Identifying a candidate with the required Fermi velocity among crystals that contain sodium

Which of 8 crystals that contain sodium has a Fermi velocity of 8.47 ×10⁵ m/s, within 0.30 ×10⁵ m/s? To answer this, candidates are calculated one after another using PBE+D3(BJ) in VASP 6.6.1.

The candidates and their volume per atom, as obtained in earlier calculations, are tabulated below.

```
candidate	structure	volume per atom (Å³)
NaSn2	Fmmm	26.58
NaCuF2	P4/mmm	11.91
NaAlSeO	Pmm2	19.12
NaI3	I4/mmm	37.44
NaS2	CdI2 type	18.66
NaSn2	I4/mmm	26.52
NaGaTeSe	R3m	27.20
NaZn2	P6/mmm	17.83
```

In earlier work on crystals that contain sodium, those with a larger volume per atom were mostly found to have a higher Fermi velocity. Candidates are picked with this in mind.

A first calculation, for NaSn2 (Fmmm), returns 9.39 ×10⁵ m/s.

With the value above the target, a candidate with a smaller volume per atom is needed, and NaSn2 (I4/mmm) (26.52 Å³) gives 8.29 ×10⁵ m/s.

With this the search is complete after two runs: this is the crystal required.